Here the search runs over 16 films with (10-11) faces, seeking a surface energy of 0.884 J/m² within 0.100 J/m². We compute one candidate at a time, with PET-OMat-S in UPET 0.3.1. From earlier calculations, the candidates have these values of mean nearest-neighbour distance:

```
candidate        crystal structure    film  mean nearest-neighbour distance (Å)
FeCu4(10-11)                  R-3m   4.4 Å                               2.4370
CaSi2(10-11)                  R-3m  16.1 Å                               2.6162
NbCo6Ge6(10-11)             P6/mmm  11.2 Å                               2.4223
Cu(10-11)                      hcp   9.8 Å                               2.5270
Pt3Te4(10-11)                 R-3m   3.5 Å                               2.5891
Ag2Au(10-11)             CdI2 type   7.2 Å                               2.9060
TiCo6Ge6(10-11)             P6/mmm   3.8 Å                               2.3193
CaAl2Ge2(10-11)              P-3m1  13.0 Å                               2.6263
Li3In2(10-11)                 R-3m   7.8 Å                               2.8805
VCo6Ge6(10-11)              P6/mmm  11.2 Å                               2.4034
SrCd2As2(10-11)              P-3m1   6.8 Å                               2.7881
HfB2(10-11)                 P6/mmm  14.9 Å                               2.0182
NaIn2(10-11)                P6/mmm  11.1 Å                               3.1070
B6P(10-11)                    R-3m   9.5 Å                               1.7564
Ta6Al7(10-11)                 R-3m   4.4 Å                               2.6214
NbFe6Ge6(10-11)             P6/mmm   7.7 Å                               2.4613
```

For films with (10-11) faces, previous results suggest that the surface energy is mostly lower where the mean nearest-neighbour distance is larger. The choice is guided by this. For the first candidate, Ta6Al7(10-11), the calculation gives 1.966 J/m². Too high. The next candidate, NaIn2(10-11), has a larger mean nearest-neighbour distance (3.1070 Å) and gives 0.281 J/m². Fitting a straight line to the last two results gives a mean nearest-neighbour distance of about 2.9332 Å for the target. The best match left is Ag2Au(10-11), with 2.9060 Å, and it gives 0.696 J/m². A straight line through the last two results puts the target at a mean nearest-neighbour distance of about 2.8149 Å. Of the candidates left, SrCd2As2(10-11) comes nearest (2.7881 Å), and it gives 0.340 J/m². Contrary to the rule of thumb, SrCd2As2(10-11) takes us further from the target. The mean nearest-neighbour distance is clearly not the only factor, and the search goes on. To bring the value up, we pick CaAl2Ge2(10-11), whose mean nearest-neighbour distance of 2.6263 Å is smaller. This yields 0.864 J/m². So this crystal is the answer, matching 0.884 J/m² closely enough.